The question here is which strain along [0001] under uniaxial stress brings the volume per atom of SiC (wurtzite) to 10.355 Å³, with a tolerance of 0.020 Å³. The runs were done with PBEsol in GPAW. Runs are possible only at the following settings: -2.4, -1.2, 0, +1.2 and +2.4 %.

At -2.4 %, the first result is 10.199 Å³. Our value is too low. It is known that stretching a crystal usually gives it more volume. Following that, we try 0 % and obtain 10.395 Å³.

With the target between the results at -2.4 % and 0 %, we choose -1.2 % next and obtain 10.296 Å³. Neither -1.2 % nor 0 % gives a result within the tolerance, although the target of 10.355 Å³ lies between them and no setting lies between the two. Of these, 0 % is closest, with 10.395 Å³. Drawing a straight line between the two results, the target would be reached at about -0.5 %.